Calculations at the PBEsol level in the unnamed code are used here to find at which share of Co replaced by Ni the lattice parameter c of CoCu2Ag (P3m1) equals 8.4700 Å, within 0.0030 Å. For now, the runs are limited to the settings 0, 25, 50, 75 and 100 %.

The search begins at 75 %, which gives 8.4394 Å. The result lies below the target. To find out which way to move, a second run is made at 50 %, giving 8.4514 Å. Using a straight line through the two latest results gives about 11 %, and the run at 0 %, the nearest setting, gives 8.4905 Å. Next, 25 % is chosen as the setting nearest to 26 %, where a straight line through the last two runs meets the target. It gives 8.4682 Å. Here the result falls within the tolerance around the target 8.4700 Å, and the search ends.